This memo tracks a search: for BaSe (rock salt), what pressure brings the melting point to 2315 K within 10 K? Each run uses PBEsol in VASP 6.6.1. Melting points come from a machine-learned potential, with a correction to PBEsol. Keep in mind that the calculations can only be done at 0, 0.5, 1 and 1.5 GPa.

We start at 1 GPa and get 2289 K. Since the result is too low and a single run gives no direction, we add a run at 0 GPa, which gives 2103 K. That moved away from the target, so we switch to the other side and try 1.5 GPa. Result: 2342 K. No setting hits the target. The target of 2315 K falls between the results for 1 GPa and 1.5 GPa, but neither lands within the tolerance. The closest is 1 GPa, at 2289 K. A straight line between the two puts the target at roughly 1.25 GPa.